The lattice parameter a of ZnGeB4 (Pmmm) should come to 3.0279 Å, within 0.0020 Å. The pressure that achieves this is sought with PET-OMat-S in UPET. At 0, 3, 6 and 9 GPa a run is possible, and at no other setting.

Starting at 3 GPa yields 3.0449 Å. Because pressure usually shortens the lattice parameters, a value that is too high calls for a move toward 9 GPa. There the result is 3.0199 Å. The last two results, joined by a straight line, point to about 7.1 GPa. At 6 GPa, the closest setting, the value is 3.0293 Å. Here the search ends, since the result is within the tolerance.